Here the candidates are 13 crystals that contain titanium, and the target is a Young's modulus of 436.8 GPa within 10.0 GPa. We compute it with r2SCAN in the unnamed plane-wave code for one crystal at a time.

The table below lists the formation energy for each candidate, taken from earlier calculations.

```
candidate      structure  formation energy (eV/atom)
Sc3TiN4            Pm-3m                     -2.1180
HfTiCO            P4/mmm                     -1.8094
ScTiN2            P4/mmm                     -2.0410
Ti2Al2RhIrRu2       I4mm                     -1.0014
ZrTiC2          I4_1/amd                     -0.9681
Ti2Al5Mo          P4/mmm                     -0.3683
TiWC               I-4m2                     -0.4343
Ti2MoN3           I4/mmm                     -1.3618
TiAl3             I4/mmm                     -0.4485
Ba2TiPbO6         P4/mmm                     -2.6260
TiNbRhMo           F-43m                     -0.4449
TiNiWMo            F-43m                     -0.0316
TiAlCu              I4mm                     -0.3178
```

For crystals that contain titanium, earlier results suggest a simple rule: a higher formation energy usually means a lower Young's modulus. We let this rule steer the search.

For TiAl3, the first crystal we calculate, the Young's modulus is 227.2 GPa.

As the value falls short of the target, the next candidate is chosen with a lower formation energy. This is Sc3TiN4 (-2.1180 eV/atom), which yields 438.3 GPa.

This crystal matches the target of 436.8 GPa, and the search ends after two runs.